### Determination of the biaxial strain in the (10-10) plane that sets the band gap of K5AuAs2 (P6_3/mmc)

The task is to find the biaxial strain in the (10-10) plane at which the band gap of K5AuAs2 (P6_3/mmc) reaches 0.334 eV, within 0.006 eV. This is determined by calculations with PBEsol in VASP. Calculations are available only at the following settings: -0.8, 0, +0.8 and +1.6 %.

The first run, at 0 %, gives 0.382 eV. This is above the target. Since one run does not show which direction to take, a second run is made at -0.8 %. It gives 0.411 eV. A straight line through the last two points meets the target at about +1.32 %, so the next run is at +1.6 %, the nearest available setting. It gives 0.288 eV. A linear estimate from the last two points puts the target near +0.70 %. The run at +0.8 %, the closest available setting, gives 0.335 eV. The deviation from the target is within the tolerance, which ends the search.